## Searching crystals that contain gallium for a wanted mean nearest-neighbour distance

The task is to pick, from 12 crystals that contain gallium, one with a mean nearest-neighbour distance of 2.856 Å, allowing 0.020 Å either way. The mean nearest-neighbour distance of each candidate is calculated with SCAN in GPAW, one at a time. The mean atomic mass is already known for every candidate and is listed in the table below.

| candidate | mean atomic mass (u) |
|---|---|
| GaSb (P4/mmm) | 95.7 |
| Ga3InP4 (P-43m) | 56.0 |
| GaInAs2 (R3m) | 83.6 |
| LiGaTe2 (R-3m) | 83.0 |
| NaGaS2 (I-42d) | 39.2 |
| GaP (wurtzite) | 50.3 |
| GaAlSb2 (P-4m2) | 85.1 |
| GaNi (CsCl type) | 64.2 |
| AlGa2InP4 (P-4m2) | 50.6 |
| Ga2SbAs (R3m) | 84.0 |
| NbGaPt (half-Heusler) | 119.2 |
| Al2GaInSb4 (Cm) | 90.7 |

To choose among the candidates, we relied on a trend seen in earlier results for crystals that contain gallium: a higher mean atomic mass mostly goes with a larger mean nearest-neighbour distance.

The first candidate is GaSb, and its mean nearest-neighbour distance comes out as 3.177 Å. Since we are above the target, we look for a lower mean atomic mass. For GaNi it is 64.2 u, and the result is 2.482 Å. A straight line through the last two results puts the target at a mean atomic mass of about 81.2 u. Of the candidates left, LiGaTe2 comes nearest, with 83.0 u, and it gives 2.868 Å. This crystal is therefore the one we set out to find, with 2.856 Å as the target, and no further candidates needed checking.